# Screening cadmium-doped crystals for change in volume per atom

We seek, among 13 cadmium-doped crystals, a crystal whose change in volume per atom is 2.627 % to within 0.200 %. Each candidate is calculated in turn using PBE in VASP.

For each candidate, the distance to the site's neighbours from earlier calculations is:

| candidate | crystal structure | defect | mean distance to neighbours (Å) |
|---|---|---|---|
| AlGaIn4Sb6 | Pm | Cd-doped, cell of 24 atoms | 2.82 |
| AlGaIn2P4 | R3m | Cd-doped, cell of 32 atoms | 2.56 |
| AlIr | P3m1 | Cd-doped, −3% biaxial strain in the (0001) plane, cell of 32 atoms | 2.75 |
| MgIn | Cmmm | Cd-doped, −2% biaxial strain in the (110) plane, cell of 32 atoms | 3.21 |
| LaYAlGaO6 | R3 | Cd-doped, cell of 40 atoms | 2.20 |
| Sc3Al2N5 | R-3m | Cd-doped, cell of 40 atoms | 2.28 |
| Ag2BrCl | Imma | Cd-doped, cell of 32 atoms | 2.75 |
| Al2GaSb3 | P3m1 | Cd-doped, cell of 24 atoms | 2.80 |
| Nb2AlC | P6_3/mmc | Cd-doped, −0.75% biaxial strain in the (0001) plane, cell of 32 atoms | 3.02 |
| Zn4Te2SeS | P3m1 | Cd-doped, cell of 32 atoms | 2.70 |
| GaIn2Sb3 | I-4m2 | Cd-doped, cell of 30 atoms | 2.86 |
| BiFeO3 | R3c | Cd-doped, cell of 30 atoms | 2.30 |
| ZnAl4Cu | I422 | Cd-doped, cell of 24 atoms | 2.78 |

In earlier results for cadmium-doped crystals, crystals with a larger distance to the site's neighbours mostly have a smaller change in volume per atom. This rule, which applies to cadmium-doped crystals, directs the search. The first run concerns Cd-doped AlGaIn4Sb6 and gives -0.444 %. The result is below target, so a smaller distance to the site's neighbours is called for. Cd-doped Sc3Al2N5 has 2.28 Å and comes out at 2.597 %. The search therefore ends with this crystal.